We want to find the strain along [11-20] under uniaxial stress at which BaNa2MgPNO8 (P3) has a band gap of 7.180 eV, give or take 0.010 eV. To get there, we run PBE0@PBE in GPAW. For the structures, we started from ones relaxed with PBE. Keep in mind that the choices are 0, +1.2, +2.4 and +3.6 %. We can't do a run at any other setting.

At +3.6 %, the result is 7.042 eV. Too low on the first try, and that was at the end of the range, so there is nothing further in that direction. We go to +1.2 %, which comes out at 7.185 eV. This result meets the target within the tolerance, and with two runs made, we're finished. Between the runs, exactly 7.180 eV would fall at approximately +1.28 %, by interpolation.